# A worked search: band gap across crystals that contain scandium

Among 12 crystals that contain scandium, we look for a band gap of 3.99 eV. Anything within 0.20 eV will do. The band gap comes from PBEsol calculations in SIESTA 5.4.2, done for one candidate after another.

Below is the known mean atomic mass of each candidate.

```
candidate            mean atomic mass (u)
ScRu (CsCl type)                       73
ScGa4InN6 (P3m1)                       44
Sc3TiN4 (Pm-3m)                        30
Sc2GeTe (R-3m)                         73
Sc2TaNbO8 (P2)                         41
Ca2ScBiO6 (R-3)                        43
Ba4ScNbSe8 (C2/m)                      94
ScAl2InN4 (P3m1)                       34
MgSc2ZnAl2O8 (Imm2)                    26
ScCoTe (P-43m)                         77
ScBO3 (R-3c)                           21
ScAlMgO4 (Imma)                        23
```

Here a rule from crystals that contain scandium helps. As the mean atomic mass goes up, the band gap mostly goes down in these crystals. We choose accordingly. We begin with Ba4ScNbSe8. Its calculated band gap is 0.00 eV. To bring the value up, the next candidate has a lower mean atomic mass: Sc2TaNbO8 (41 u). The result is 3.61 eV. From a straight line through the last two results, we expect the target near a mean atomic mass of 35 u. Among those left, ScAl2InN4 is nearest, with 34 u. There we get 1.77 eV. Against expectation, ScAl2InN4 moved us away from the target. The mean atomic mass does not settle everything. We continue the search. Since the value is too low, a crystal with a lower mean atomic mass is chosen next. This is ScBO3, with 21 u, and it gives 4.28 eV. A linear estimate from the last two results points to a mean atomic mass near 23 u. The closest remaining candidate is ScAlMgO4, with 23 u. Its result is 4.10 eV. We have found the crystal we were looking for. The search is over.